Finding the thickness of a film with (11-20) faces that gives AlGaAsN (P3m1) a chosen minimum direct gap

For AlGaAsN (P3m1), we search for the thickness of a film with (11-20) faces that gives a minimum direct gap of 0.551 eV within 0.090 eV. The calculations use PBE in VASP 6.6.1. Calculations are possible at 3.6, 5.4, 7.2 and 9 Å and at no intermediate or further settings.

The first run, at 3.6 Å, gives 2.159 eV.

A first result above the target at the outermost setting leaves only one direction open. The search therefore turns to 7.2 Å and finds 0.498 eV.

This lies within the tolerance of the target, so the search ends.